### Setting the band gap of Cs2O (R-3m) with the biaxial strain in the (0001) plane: a worked example

Which biaxial strain in the (0001) plane gives Cs2O (R-3m) a band gap of 1.01 eV? We accept any result within 0.01 eV. To find out, we run PBEsol calculations in Elk 10.4.9. Only the following settings can be chosen for a run: -2.25, -1.5, -0.75 and 0 %.

At 0 %, the first calculation yields 0.94 eV. A result that is too low at the outermost setting leaves only one direction open. The subsequent run therefore used -0.75 %, for which the value was 0.97 eV.

A straight line through the two latest points crosses the target at roughly -1.75 %. So we go to -1.5 %, the nearest setting. This gives 0.99 eV. Draw a straight line through the last two runs. It reaches the target at about -2.25 %. The nearest available setting is -2.25 %, which gives 1.02 eV. That is what we wanted. The target of 1.01 eV is reached within the tolerance, and the search ends after four runs.